Screening films with (10-10) faces for a chosen net spin moment per atom

Our task is to find, among 9 films with (10-10) faces, a crystal with a net spin moment per atom of 1.1 μB, within 0.1 μB. Each candidate is calculated in turn with PBE, using VASP. Each candidate's mean nearest-neighbour distance is already available from earlier calculations, and the table below sets these values out.

<table>
<tr><th>candidate</th><th>crystal structure</th><th>film</th><th>mean nearest-neighbour distance (Å)</th></tr>
<tr><td>CoAg(10-10)</td><td>R-3m</td><td>5.5 Å</td><td>2.491</td></tr>
<tr><td>Ni2Pd(10-10)</td><td>CdI2 type</td><td>9.1 Å</td><td>2.457</td></tr>
<tr><td>Ni(10-10)</td><td>hcp</td><td>6.5 Å</td><td>2.422</td></tr>
<tr><td>FeSe(10-10)</td><td>wurtzite</td><td>13.5 Å</td><td>2.375</td></tr>
<tr><td>CrSe(10-10)</td><td>NiAs type</td><td>9.8 Å</td><td>2.630</td></tr>
<tr><td>Zn3CuO4(10-10)</td><td>–</td><td>11 Å, Cu at the surface</td><td>1.939</td></tr>
<tr><td>Co2Rh(10-10)</td><td>CdI2 type</td><td>11.3 Å</td><td>2.450</td></tr>
<tr><td>MgNiO2(10-10)</td><td>R-3m</td><td>5.2 Å</td><td>1.957</td></tr>
<tr><td>MnBi(10-10)</td><td>NiAs type</td><td>14.9 Å</td><td>2.831</td></tr>
</table>

Within films with (10-10) faces, earlier results show that a larger net spin moment per atom is mostly found together with a larger mean nearest-neighbour distance, and we let this guide the choice.

The first candidate is CrSe(10-10), and the calculation gives a net spin moment per atom of 2.0 μB. This is too high, so a crystal with a smaller mean nearest-neighbour distance is chosen next: Ni(10-10), with a mean nearest-neighbour distance of 2.422 Å. It gives 0.7 μB. A straight line through the last two results puts the target at a mean nearest-neighbour distance of about 2.486 Å. Of the crystals left, CoAg(10-10) comes nearest, with 2.491 Å, and it gives 0.9 μB. So the search comes to an end without finding the crystal. If the guiding rule holds, its mean nearest-neighbour distance ought to lie between 2.491 Å and 2.630 Å, and the results gathered so far agree with that, but no candidate we have not yet tried has a mean nearest-neighbour distance in this range. The closest value we obtained was 0.9 μB, for CoAg(10-10).